## Reaching a set lattice parameter b in CuPd2Sn (Pmmm) by varying the share of Pd replaced by Ni

I looked for the share of Pd replaced by Ni at which the lattice parameter b of CuPd2Sn (Pmmm) hits 7.821 Å (tolerance 0.020 Å), using PBEsol in the unnamed plane-wave code. Runs are only available at 0, 25, 62.5, 87.5 and 100 %.

I started at 87.5 % and got 7.500 Å. Too low. With one point the direction is unclear, so a second run at 62.5 % gives 7.683 Å. That moved the right way but too little. At 25 % I get 7.709 Å. Right direction, but not far enough, so next is 0 %: 7.834 Å. That is close enough, so the search stops after four runs. Interpolated, the exact value 7.821 Å falls at about 2.6 %.

The runs described above, in order:

```
share replaced (%)  b (Å)
87.5                7.500
62.5                7.683
25                  7.709
0                   7.834
```